The target here is an effective hole mass of 1.161 mₑ for ScAl2GaN4 (Cm), accepted within 0.020 mₑ. Runs at different values of the strain along [010] under uniaxial stress are calculated with PBE in SIESTA until one meets it. Runs are available only at the following settings: -4.5, -3, -1.5 and 0 %.

At 0 %, the first calculation gives 1.673 mₑ. Because the first run was made at an extreme setting and came out too high, every remaining choice lies on one side of it. The workflow therefore moves to -1.5 %, and this run returns 1.250 mₑ.

The last step helped without going far enough, so the search goes on to -3 %. There the result is 1.155 mₑ. That is close enough to the target of 1.161 mₑ, and the search stops after three runs.